# Finding a prescribed band gap within crystals that contain gallium

The task is to find, among 15 crystals that contain gallium, a crystal whose band gap is 3.0 eV, with a tolerance of 0.1 eV. Each candidate is calculated in turn using r2SCAN in VASP 6.6.1. The geometries were not relaxed with the method used here but beforehand with PBE. As a guide, the table below shows the mean atomic mass of each candidate, known beforehand.

```
candidate,mean atomic mass (u)
Mg2Ga2O5 (P2_1/m),29.8
AlGa2P3 (P-3m1),43.2
Ta6GaSn (P-6m2),159.3
AlGaSe3 (R32),66.7
CaGa2 (P6/mmm),59.8
Al2Ga2InAs4P (Cm),63.9
Y3Sc4GaN8 (Pm),39.3
GaIn3Sb4 (Cm),112.7
GaAlN2 (Pm),31.2
NbGaO4 (Cmmm),37.8
Ti6GaBSb (P-6),54.4
Al2Ga2SbAs3 (Cm),67.5
K3GaTe3 (P2_1/c),81.4
GdGaGe (P-6m2),99.9
Ga3CoN (R3m),56.4
```

Within crystals that contain gallium, earlier calculations suggest that a higher mean atomic mass usually comes with a smaller band gap. That tendency guides which candidate is tried next.

First, Ga3CoN is calculated, giving 0.0 eV.

Since the value falls short of the target, the next candidate should have a lower mean atomic mass. This is GaAlN2, at 31.2 u, which yields 3.0 eV.

The result fits the target, so this is the crystal in question. In all, two runs were made.